Screening crystals of four elements by mean nearest-neighbour distance

This search uses MACE-MPA-0 in MACE to calculate the mean nearest-neighbour distance of 10 crystals of four elements, one at a time, until one comes to 2.4746 Å within 0.0300 Å.

For every candidate, the mean atomic mass is known in advance, as the table shows.

```
candidate    structure  mean atomic mass (u)
ScTaGe2O8          I-4                  41.6
Mg2ZnGeO4         P4mm                  31.3
ZrHfTi2S8         Pmm2                  51.8
MgZn3Cd2O6          C2                  45.1
Nb4SiGe2Sn3       Imm2                  90.1
ScIn3Cu4O8        P2/m                  48.2
Al3CoNiPt         C2/m                  65.6
ZnSi2SnO7           C2                  32.0
LaAl2SbO6       P4/mmm                  41.1
VMnAsP            P3m1                  52.9
```

Previous results for crystals of four elements point to a simple pattern. Where the mean atomic mass is higher, the mean nearest-neighbour distance is mostly larger as well, and the search follows that.

The first candidate is VMnAsP, with a mean nearest-neighbour distance of 2.3606 Å.

Since the value falls short, we turn to Al3CoNiPt, with a higher mean atomic mass of 65.6 u. The result is 2.4951 Å.

This is the crystal we were looking for, found after two runs.